For In4Sb3As (P-43m), the share of Sb replaced by P is varied until the transverse speed of sound is 2.29 km/s within 0.03 km/s. All runs use PET-OMat-S in UPET 0.3.1. The settings open to calculation are 0, 33.3, 66.7 and 100 %, and no others.

At 100 % the result is 2.50 km/s.

Run one, at the limit of the range, gave too high a value, which leaves the settings on one side. Of these, 66.7 % is next and yields 2.28 km/s.

The result is within the tolerance, and the search stops.

Between the runs, 2.29 km/s is reached at about 68.2 % by interpolation.